Task: find the strain along [110] under uniaxial stress that brings the volume per atom of Cu2ZnSnS4 (I-42m) to 19.217 Å³ (tolerance 0.008 Å³). Method: LDA, program: SIESTA. The set of settings for which results can be obtained is limited to 0, +0.75, +1.5 and +2.25 %.

At 0 %, the first run yields 19.162 Å³. The value so far is too low. Since stretching a crystal usually gives it more volume, the next run uses +1.5 %. It gives 19.265 Å³. A line through the last two points meets the target at about +0.80 %. The run at +0.75 %, the nearest setting, yields 19.215 Å³. The deviation from the target 19.217 Å³ is within the tolerance. The search ends here.